For V3Ga (Pm-3n), the pressure giving a volume per atom of 13.3 Å³ within 0.1 Å³ is located with PBEsol calculations in SIESTA 5.4.2. The settings available for runs are limited to 0, 4, 8 and 16 GPa.

At 16 GPa, a value of 12.4 Å³ is obtained. It is known that pressure lowers the volume per atom. With the current value too low, 4 GPa was therefore chosen next, and 13.1 Å³ was obtained.

A linear estimate from the last two runs puts the target near 0.6 GPa. At 0 GPa, the closest setting available, 13.3 Å³ is obtained. The target of 13.3 Å³ is thus met within the tolerance, and the search is concluded after three runs.